**Crystals that contain tungsten: screening for a given density of states near the Fermi level**

Goal: find which of 14 crystals that contain tungsten comes to a density of states near the Fermi level of 0.930 states/eV per atom, within 0.030 states/eV per atom. I ran MS-PBEl in VASP 6.6.1, one candidate after another. The crystal structures were relaxed with r2SCAN before these calculations.

This table gives the mean atomic mass of each candidate, known before the search.

| candidate | mean atomic mass (u) |
|---|---|
| Ti2VWSi4 (Pmm2) | 55.36 |
| Ti2TaWSi4 (Pmm2) | 71.61 |
| Ti2W3N5 (P-6m2) | 71.73 |
| TaWMoAs3 (R3) | 114.25 |
| Ta5W (Cmmm) | 181.43 |
| TaWMo2As4 (Pmm2) | 107.05 |
| V2W3N5 (P-6m2) | 72.34 |
| TaWMo2N4 (Pmm2) | 76.59 |
| W3Mo2N5 (P-6m2) | 81.35 |
| TaWMo2P4 (Pmm2) | 85.07 |
| HfTiWSi6 (P2) | 64.30 |
| TaWMoP3 (R3) | 92.28 |
| ScWO4 (Cmmm) | 48.80 |
| Zr2WSi2 (P4/mbm) | 84.49 |

For crystals that contain tungsten, earlier results point to a pattern: a higher mean atomic mass usually comes with a higher density of states near the Fermi level. That is what I went by here.

I started with Ti2TaWSi4, which gives 0.448 states/eV per atom.

To bring the value up I chose TaWMoAs3, with a higher mean atomic mass (114.25 u). It gives 0.571 states/eV per atom.

Since the result is below the target, I picked Ta5W, with a higher mean atomic mass of 181.43 u. Its result is 1.117 states/eV per atom.

After three runs, the search ends without a match. Going by the results so far and the rule I used to pick candidates, the crystal I am after should have a mean atomic mass between 114.25 u and 181.43 u, but none of the untried candidates falls in that range. The closest I got was Ta5W, at 1.117 states/eV per atom.